## On the mean nearest-neighbour distance of crystals that contain palladium and the search for a target value

Among 11 crystals that contain palladium, we seek one with a mean nearest-neighbour distance of 2.38 Å within 0.02 Å. The mean nearest-neighbour distance is calculated for one candidate at a time with LDA in SIESTA.

For every candidate, the mean atomic mass is available beforehand and is summarized in the table.

| candidate | structure | mean atomic mass (u) |
|---|---|---|
| Co2PdPtSi4 | Pm | 66.5 |
| SrPd2Si2 | I4/mmm | 71.3 |
| FeNiPdPt | Pmmm | 104.0 |
| YPdBi | half-Heusler | 134.8 |
| Ta2PdS6 | C2/m | 73.4 |
| CaPdO2 | P4/mmm | 44.6 |
| Ni2PdRuGe4 | Pm | 76.9 |
| Ni3PdSn4 | Pm | 94.7 |
| Pd2SiGe | Pmn2_1 | 78.4 |
| CaPd4O8 | R-3m | 45.7 |
| CoPdPt2Si4 | Pm | 83.5 |

Within crystals that contain palladium, a higher mean atomic mass has mostly been found together with a larger mean nearest-neighbour distance in previous results, and this observation informs which candidate is examined next. Calculation of the mean nearest-neighbour distance of Ni3PdSn4, the first candidate, gives 2.53 Å. This result is too high, so a crystal with a lower mean atomic mass is chosen next: Pd2SiGe, with a mean atomic mass of 78.4 u. It gives 2.46 Å. From a straight line through the last two results, a mean atomic mass of about 59.8 u is expected to meet the target. The remaining candidate nearest to this is Co2PdPtSi4, at 66.5 u, giving 2.28 Å. A straight line through the last two results places the target at a mean atomic mass of about 73.1 u. Among the remaining candidates, Ta2PdS6 (73.4 u) comes closest and gives 2.38 Å. With this result, the desired crystal has been found after four runs in total.